This section searches 13 point defects in crystals that contain aluminium for a defect formation energy of 4.541 eV, within 0.300 eV. Each candidate is calculated in turn with PBE in VASP 6.6.1. For each candidate, the outward shift of the neighbours is already known from previous calculations. The table collects these values.

```
candidate	crystal structure	defect	mean outward shift of neighbours (Å)
Al3As2P	Imm2	As-on-P antisite, cell of 30 atoms	0.067
AlGa2In3P6	P3m1	Ga vacancy (site 1 of 2), cell of 35 atoms	-0.001
AlGa3In2N6	P3m1	N vacancy (site 2 of 6), cell of 35 atoms	-0.014
LaAlGe	I4_1md	Ge-on-Al antisite, cell of 30 atoms	0.069
AlInAsP	R3m	P-on-In antisite, cell of 28 atoms	-0.061
GaAlN2	Pmc2_1	Ga vacancy, cell of 31 atoms	0.184
Al5GaInAs7	Cm	As vacancy (site 7 of 7), cell of 27 atoms	-0.162
Al2GaSb3	P3m1	Al vacancy (site 1 of 2), cell of 23 atoms	-0.262
AlAs	zinc blende	Al-on-As antisite, cell of 32 atoms	0.097
AlGaIn2O6	R3	Ga-on-Al antisite, cell of 40 atoms	0.059
MgAlInO4	R3m	In-on-Al antisite, cell of 28 atoms	0.184
ScAlGa2O6	R3	Al vacancy, cell of 39 atoms	0.231
AlIn5N6	P3m1	In vacancy (site 2 of 5), cell of 35 atoms	0.208
```

For point defects in crystals that contain aluminium, earlier results link outward shift of the neighbours and defect formation energy. A higher value of one mostly comes with a higher value of the other. The choice of candidates follows this. The In vacancy in AlIn5N6 is calculated first. It gives 6.002 eV. This is above the target. The next crystal is the Ga vacancy in GaAlN2, whose outward shift of the neighbours of 0.184 Å is smaller. It gives 7.063 eV. The Ga vacancy in GaAlN2 does not follow the rule of thumb. Its result lies further from the target. Clearly the outward shift of the neighbours is not the whole story, and the search continues. Since the result lies above the target, I pick the Ga-on-Al antisite in AlGaIn2O6, whose outward shift of the neighbours is smaller at 0.059 Å. It gives 2.933 eV. A linear estimate from the last two results gives an outward shift of the neighbours of about 0.108 Å. The closest remaining candidate is the Al-on-As antisite in AlAs, with 0.097 Å. Its result is 4.742 eV. The Al-on-As antisite in AlAs gives 4.742 eV, close enough to 4.541 eV. No further candidate is needed.